Our aim was to find a candidate among 13 crystals of three elements with a bulk modulus within 5.0 GPa of 98.1 GPa. The calculations were done one crystal at a time in SevenNet with SevenNet-0. We start from the volumes per atom of the candidates, which were calculated before:

```
candidate  structure  volume per atom (Å³)
Zr6Ga2Ag       P-62m                  21.2
CoNiPd2        P-6m2                  13.5
Al4Sb3As       P-43m                  28.4
HfGeO4          P2_1                  25.6
AgHF2           R-3m                  14.5
ZrNiSn         P-62m                  18.0
Si3Sn6Pb          Cm                  31.8
Ta3V7Ge6       P-62m                  14.8
MnFe2Co         P3m1                  10.7
NbV5Ga2        P-4m2                  14.4
SnCO4             P2                  11.3
CaCu2Se2       P-3m1                  19.9
VSiC2           P3m1                  10.7
```

Our choice was guided by earlier results for crystals of three elements, where those with a larger volume per atom mostly have a lower bulk modulus.

1. For Si3Sn6Pb, our first candidate, we get a bulk modulus of 46.3 GPa.
2. This is lower than we want, so we went to Al4Sb3As, whose volume per atom of 28.4 Å³ is smaller. We get 52.6 GPa.
3. That falls short of the target. Moving to a smaller volume per atom, we tried Zr6Ga2Ag at 21.2 Å³, which gives 100.7 GPa.

So this is the crystal we were looking for.